We determine, with MACE-MPA-0 calculations in MACE, the biaxial strain in the (0001) plane that brings the density of Zr2MnCoSe2 (R3m) to 7.45 g/cm³ within 0.01 g/cm³. Calculations are available only at -3, -2, -1 and 0 %.

The first run, at 0 %, gives 7.33 g/cm³.
So far the value is too low. The next setting, −1 %, is chosen on the side indicated by the fact that stretching a crystal usually lowers its density, and it gives 7.38 g/cm³.
A straight line through the two latest runs meets the target at roughly −2.4 %. The next run is therefore at −2 %, the nearest available setting, giving 7.42 g/cm³.
A straight line through the last two runs reaches the target at about −2.8 %. The nearest available setting is −3 %, which gives 7.46 g/cm³.
This run is within the tolerance, and the search concludes after four runs.

Below, the runs described in this section are listed in the order of execution.

| strain (%) | density (g/cm³) |
|---|---|
| 0 | 7.33 |
| −1 | 7.38 |
| −2 | 7.42 |
| −3 | 7.46 |